## Finding the strain along [0001] under uniaxial stress at which Mg6ZnS7 (R-3m) reaches a target transverse strain

To find the strain along [0001] under uniaxial stress that brings the transverse strain of Mg6ZnS7 (R-3m) to -0.15 % (tolerance 0.03 %), we ran a series of MACE-MPA-0 calculations in MACE. Within this study, runs can be made at -1.5, -0.75, +0.75 and +1.5 % and at no other setting.

Starting from -0.75 %, we obtain 0.16 %.

At this stage the result was too high. It is known that a crystal that is stretched in one direction usually shrinks across it, so +1.5 % was chosen next, giving -0.29 %.

At +0.75 %, the setting closest to the linear estimate of +0.80 %, the result is -0.15 %.

Since this result is within the tolerance, no further runs were needed. In total, the search took three runs.

In the following table, the runs are collected in the order in which they were carried out.

```
strain (%)  transverse strain (%)
-0.75                        0.16
1.5                         -0.29
0.75                        -0.15
```